**Setting the electron affinity of SrS (rock salt) by varying the thickness of a film with (001) faces**

The aim is an electron affinity of 1.762 eV for SrS (rock salt), within 0.007 eV. The thickness of a film with (001) faces required is searched for with r2SCAN in GPAW. No settings other than 9, 12, 14.9 and 17.9 Å were considered in the runs.

At 14.9 Å, the first run yields 1.796 eV. The value exceeds the target, but the direction of change cannot be told from a single run. A further run at 17.9 Å gives 1.822 eV.

The change moved the value away from the target. A run on the other side, at 12 Å, gives 1.758 eV. The target is thus met within the tolerance after three runs.